In this example we wanted to know at which biaxial strain in the (010) plane the density of Si (C2/m) reached 2.177 g/cm³, within 0.006 g/cm³. We answered this with PET-MAD-S 1.6 calculations in UPET 0.3.1. We restricted ourselves to 0, +1.2, +2.4 and +3.6 %, because no calculations could be carried out at any other setting.

At 0 %, the first calculation gave 2.218 g/cm³.

We were too high at this stage. Since stretching a crystal usually lowers its density, we moved to +2.4 %, on the side that should correct this. That run gave 2.136 g/cm³.

The last two runs defined a straight line, which met the target at about +1.2 %. We chose +1.2 % as the nearest setting, and it gave 2.176 g/cm³.

That was close enough, and the search ended here.